A crystal with a chosen lattice parameter a from among crystals of space group R3m that contain phosphorus

This search covers 11 crystals of space group R3m that contain phosphorus and targets a lattice parameter a of 3.8672 Å within 0.0200 Å. The lattice parameter a is calculated for each candidate in turn, with PBE+D3(BJ) in CP2K.

The table below gives the known mean atomic mass of every candidate.

```
candidate   mean atomic mass (u)
Hg2PF                     112.79
CdGeP2                     61.75
Al2PN                      24.74
Al2SbP                     51.67
Al5As3P2                   42.16
AlGa2In2P5                 55.09
Ga2PN                      46.11
Ga3SbP4                    56.85
GaInAsP                    72.61
GaAlP2                     39.66
Ga3InP4                    55.99
```

Since earlier results for crystals of space group R3m that contain phosphorus mostly pair a higher mean atomic mass with a larger lattice parameter a, we choose candidates accordingly.

1. Our first calculation, for Al2SbP, yields 4.0923 Å.
2. The result is above the target. Next is Al2PN, with a lower mean atomic mass of 24.74 u, giving 3.4501 Å.
3. A linear estimate from the last two points suggests a mean atomic mass near 42.23 u. Of those left, Al5As3P2, at 42.16 u, comes closest and yields 3.9510 Å.
4. By a linear estimate the target lies at a mean atomic mass of about 39.25 u. GaAlP2 (39.66 u) is the nearest candidate left and gives 3.8578 Å.

With this result the crystal meets the target of 3.8672 Å, and we stop after four runs.